A target density of states near the Fermi level for Mo (bcc): search over the share of Mo replaced by W

For Mo (bcc), a density of states near the Fermi level of 0.642 states/eV per atom is wanted, within 0.008 states/eV per atom. The share of Mo replaced by W that gives it is found from PBEsol calculations in VASP. Runs are possible only at 0, 25, 50, 75 and 100 %.

First, 50 % is tried. It gives 0.534 states/eV per atom. The value is too low. Which way to go cannot be told from one run. A second run at 100 % gives 0.483 states/eV per atom.

The last change moved away from the target. So 0 % is tried instead. The result is 0.639 states/eV per atom. This lies within the tolerance of the target. The search is finished after three runs.